To find a crystal with a mean nearest-neighbour distance of 1.6671 Å, within 0.0100 Å, among 12 crystals that contain oxygen, the candidates are calculated successively with PBE in VASP.

Known values of the mean atomic mass for all candidates are collected in the table below.

| candidate | structure | mean atomic mass (u) |
|---|---|---|
| Sc2GaInO6 | R3 | 37.0 |
| MnHg2ReO6 | Fm-3m | 73.8 |
| CaMgO2 | R-3m | 24.1 |
| Sr2TlAgO4 | P4/mmm | 68.9 |
| Ba2SeO | P4/mmm | 92.4 |
| GaPb2SbO6 | P4/mmm | 70.2 |
| SiGeO4 | P2_1 | 27.5 |
| Hf2BO | R-3m | 95.9 |
| Sr4CuAgO8 | C2/m | 46.4 |
| La2LuScO6 | P4/mmm | 59.4 |
| TaAgO3 | Cmcm | 67.4 |
| Na2LiSbO4 | P-6m2 | 29.8 |

For crystals that contain oxygen, earlier results suggest that a higher mean atomic mass usually accompanies a larger mean nearest-neighbour distance, and the candidates are chosen with this in mind.

The search begins with MnHg2ReO6, whose mean nearest-neighbour distance is calculated to be 2.1089 Å. Since the value exceeds the target, the next candidate should have a lower mean atomic mass. The choice falls on Sc2GaInO6 (37.0 u), which gives 2.0432 Å. The result lies above the target. A candidate with a lower mean atomic mass is therefore selected, namely SiGeO4, at 27.5 u, and its calculation yields 1.6729 Å. This identifies the crystal sought, and the search concludes after three runs.